Sought: the biaxial strain in the (001) plane at which Sc2AlGaN4 (Cm) has a mean nearest-neighbour distance of 2.07 Å, within 0.01 Å. Calculations with CHGNet 0.3.0 in the chgnet package. Of all settings, only -4.5, -3, -1.5 and 0 % can be used for runs.

At 0 % the value is 2.11 Å.

As stretching a crystal usually moves its atoms apart, a value that is too high points to -3 %. That run gives 2.07 Å. That matches 2.07 Å within tolerance, and the search stops here, after two runs.